## The maximum zone-centre phonon frequency without LO shift of SiC (zinc blende) as a function of strain along [001] under uniaxial stress

We search for the strain along [001] under uniaxial stress that brings the maximum zone-centre phonon frequency without LO shift of SiC (zinc blende) to 742 cm⁻¹, with a tolerance of 1 cm⁻¹. Each run uses MACE-MPA-0 in MACE 0.3.16. Only the settings -1, 0, +1 and +2 % are available for runs.

The first run, at +2 %, gives 738 cm⁻¹.

The first result, taken at an end of the range, was too low. This leaves only one direction open. Running with +1 % gives 742 cm⁻¹. This meets the target of 742 cm⁻¹ within the tolerance, and the search stops.